Picking a crystal with a given volume per atom from crystals with the wurtzite structure

The question here is which of 8 crystals with the wurtzite structure has a volume per atom of 22.3 Å³, within 0.7 Å³. We calculate the volume per atom for one candidate at a time with RPBE in GPAW.

Here are the candidates with their known mean atomic mass:

\begin{tabular}{lr}
\hline
candidate & mean atomic mass (u) \\
\hline
SiC & 20.05 \\
BP & 20.89 \\
ZnTe & 96.49 \\
BeTe & 68.31 \\
GaN & 41.87 \\
ZnS & 48.72 \\
CdTe & 120.00 \\
ZnSe & 72.18 \\
\hline
\end{tabular}

To choose among the candidates, we lean on earlier results for crystals with the wurtzite structure. In those, a higher mean atomic mass mostly came with a larger volume per atom.

Our first calculation is for BP. The result is 12.0 Å³. That is too low, so we pick a crystal with a higher mean atomic mass next: BeTe, whose mean atomic mass is 68.31 u. It gives 23.3 Å³. That is too high. The next candidate, ZnS, has a lower mean atomic mass (48.72 u) and gives 20.9 Å³. The search ends here. From the numbers so far and the rule guiding the search, the crystal we want needs a mean atomic mass somewhere between 48.72 u and 68.31 u. None of the candidates still untested falls in that range, so we are stopping. The best we saw was BeTe, with 23.3 Å³.